### Finding the biaxial strain in the (0001) plane at which Si4SnC5 (P3m1) has a given band gap

The task is to find the biaxial strain in the (0001) plane at which Si4SnC5 (P3m1) has a band gap of 0.777 eV. A deviation of 0.010 eV is allowed. Each run is a calculation with PBE, done in Quantum ESPRESSO. Before these calculations, the structures had been relaxed with PBEsol. A calculation is possible at -0.75, 0, +0.75 and +1.5 %, but at no other setting.

At 0 %, the first calculation gives 0.875 eV.

We are too high, but one run cannot show the way. The next run is at −0.75 %. It gives 0.783 eV. That is within the tolerance, and no further run is needed.